# Finding the thickness of a film with (11-20) faces at which NbMoN2 (P-6m2) reaches a target surface energy

The surface energy of NbMoN2 (P-6m2) depends on the thickness of a film with (11-20) faces. Using PBEsol in VASP, we search for the setting that brings it to 1.942 J/m², within 0.010 J/m². The setup permits calculations at 4.4, 5.9, 7.3 and 8.8 Å, and no other values can be chosen.

A first calculation is made at 4.4 Å. The result is 2.167 J/m². An initial value above the target, obtained at the limit of the range, left settings on only one side to try. Next was 7.3 Å: 2.009 J/m². Since the previous step did not go far enough, the search continues at 8.8 Å, with the result 1.942 J/m². The result falls within the tolerance, and the search stops after three runs.